Searching among crystals of space group Pm that contain oxygen for a given band gap

Candidates from a set of 11 crystals of space group Pm that contain oxygen are calculated in turn, with PBEsol in CP2K, until one has a band gap within 0.1 eV of 3.4 eV. The table lists the mean nearest-neighbour distance of each candidate, taken from earlier calculations.

| candidate | mean nearest-neighbour distance (Å) |
|---|---|
| ZrMoO5 | 1.8879 |
| LaLu2YO6 | 2.2241 |
| Hf2WMoO10 | 1.8803 |
| ZrWO5 | 1.8889 |
| Si2GeSnO8 | 1.8436 |
| ZnSnO2 | 2.0637 |
| ZrHfGeSnO8 | 2.0111 |
| BaTiSnPbO6 | 2.0974 |
| Lu3YO6 | 2.2072 |
| K2Y2SO3 | 2.4626 |
| ZrTi2Pb3O9 | 2.0402 |

The choice is guided by earlier results for crystals of space group Pm that contain oxygen. In these, a larger mean nearest-neighbour distance mostly accompanies a larger band gap.

1. ZrWO5 is calculated first and gives a band gap of 0.8 eV.
2. This is too low, so a crystal with a larger mean nearest-neighbour distance is next: LaLu2YO6, with 2.2241 Å. It gives 3.4 eV.

The result matches the target of 3.4 eV within the tolerance. This crystal is the one looked for.